Which share of La replaced by Y brings the lattice parameter c of LaLuO3 (Pnma) to 5.659 Å, within 0.010 Å? Calculations with MACE-MPA-0, carried out in MACE, settle this. Runs are possible at 0, 25, 50, 75 and 100 % and at no other setting.

A first calculation at 25 % gives 5.762 Å. The value exceeds the target. To learn the direction, we try 75 %, which gives 5.656 Å.

This meets the target of 5.659 Å within the tolerance. The search stops after two runs. An interpolation between the runs places the exact value of 5.659 Å near 73.6 %.